At what strain along [001] under uniaxial stress does the minimum direct gap of LaAlO3 (cubic perovskite) reach 3.41 eV, to within 0.01 eV? We answer this with calculations using PBEsol in FLEUR. Structural relaxation was done beforehand, with PBE. Calculations are possible at 0, +1, +2 and +3 %, but not at any setting in between.

The first calculation is made at 0 % and gives 3.51 eV. At the extreme setting the value is too high. With no setting further out to try, the search has to continue on the opposite side, and +2 % is the next candidate. Its result is 3.31 eV.

A straight line through the last two runs reaches the target at about +1.0 %. The nearest available setting is +1 %, which gives 3.41 eV. As this falls within the tolerance, we stop the search, having made three runs in total.